My aim in this section is to find the biaxial strain in the (001) plane at which Y2C3N6 (C2/m) attains a minimum optical phonon frequency of 109.45 cm⁻¹, to within 0.40 cm⁻¹. The calculations were done with PET-OMAD-S, using UPET. The available data are limited to the settings -4.5, -3, -1.5 and 0 %.

The first run, at −3 %, gives 112.40 cm⁻¹. As the value is too high and its dependence on the setting is not yet known, I made a second run at −4.5 %. It gives 115.34 cm⁻¹. From the last two runs, a linear estimate puts the target at roughly −1.5 %. At −1.5 %, the nearest available setting, the result is 109.72 cm⁻¹. The result falls within the tolerance, and three runs were enough to reach it.

All of the runs discussed so far appear in the table that follows, in the order in which I performed them.

| strain (%) | min. optical phonon at Γ (cm⁻¹) |
|---|---|
| −3 | 112.40 |
| −4.5 | 115.34 |
| −1.5 | 109.72 |